# Finding the biaxial strain in the (001) plane that gives MgSe (zinc blende) a desired mean nearest-neighbour distance

For MgSe (zinc blende), the biaxial strain in the (001) plane is sought at which its mean nearest-neighbour distance comes to 2.556 Å, within 0.002 Å, by means of r2SCAN calculations performed with VASP 6.6.1. Calculations are available only at -3, -1.5, 0, +1.5 and +3 %, so the answer can be given only in terms of these settings.

At 0 %, the initial run produces 2.572 Å. The present value is too high. Given that stretching a crystal usually moves its atoms apart, the appropriate step is towards −1.5 %, and the run at that setting returned 2.563 Å.

The last two runs, joined by a straight line, suggest that the target lies at about −2.7 %. The next run therefore uses −3 %, the nearest setting available, and gives 2.555 Å. At −3 %, the calculation gives 2.555 Å, which is close enough to 2.556 Å, and the search therefore stops after three runs.